This section records a search for the share of Cd replaced by Mg at which the transverse speed of sound of CdS (zinc blende) equals 2.02 km/s to within 0.06 km/s. All runs used PET-OMat-S in UPET 0.3.1. I can only run the calculation at the following settings: 0, 25, 50, 75 and 100 %.

At 75 %, the first run gives 2.62 km/s.

Since the result is too high and one run cannot show the direction, I ran a second calculation at 100 %. The result is 3.11 km/s.

Taking the last two runs and joining them by a straight line gives about 44 % for the target. Running 50 %, the closest available, gives 2.33 km/s.

A straight line through the last two runs reaches the target at about 30 %. The nearest setting available is 25 %, which gives 2.14 km/s.

The linear estimate from the last two runs is about 9 %. I used 0 %, the nearest setting available, and it gives 2.00 km/s.

I accepted this value, since it lies within the tolerance, and made no further runs.